Finding the biaxial strain in the (110) plane that gives GeFe2O4 (spinel) the wanted volume per atom

The question here is at which biaxial strain in the (110) plane the volume per atom of GeFe2O4 (spinel) reaches 10.475 Å³, within 0.020 Å³. Calculations with PBEsol in VASP 6.6.1 are used to answer it. Runs are possible at -1.2, 0, +1.2 and +2.4 % and at no other setting.

The search begins at 0 %. The result is 10.367 Å³.
With the result too low, the choice of the next setting follows from the fact that stretching a crystal usually gives it more volume. Running +1.2 % gives 10.467 Å³.
This is within the tolerance, so the search ends here after two runs.